My goal was a transverse strain of -0.24 % for Ba2HfTiO6 (Amm2), within 0.05 %, by adjusting the strain along [001] under uniaxial stress. I did the calculations in Quantum ESPRESSO 7.5 at the PBE level. Runs are possible only at -2.4, -1.2, +1.2 and +2.4 %.

The first calculation was at +2.4 %. It came out at -0.43 %. The value so far was too low. Since a crystal that is stretched in one direction usually shrinks across it, I knew which side to go to, and the next run at +1.2 % gave -0.22 %. This is close enough to -0.24 %, and the search ended with that run.